## Determination of the biaxial strain in the (010) plane at which TiO2 (P2_1/c) attains a specified band gap

The aim is a band gap of 2.548 eV (tolerance 0.006 eV) for TiO2 (P2_1/c), to be reached by adjusting the biaxial strain in the (010) plane. All runs are carried out with VASP 6.6.1 at the r2SCAN level. Prior to these calculations, all structures were relaxed using PBEsol. Calculations are available only at the settings -1.5, -1, -0.5 and 0 %.

The search is begun at 0 %, where 2.618 eV is found. The first run was made at an extreme of the available settings, and the value obtained was too high. Only the settings on one side therefore remain, and −1 % is taken next. It gives 2.549 eV. The tolerance is met, and no further runs are needed. In all, two runs were made.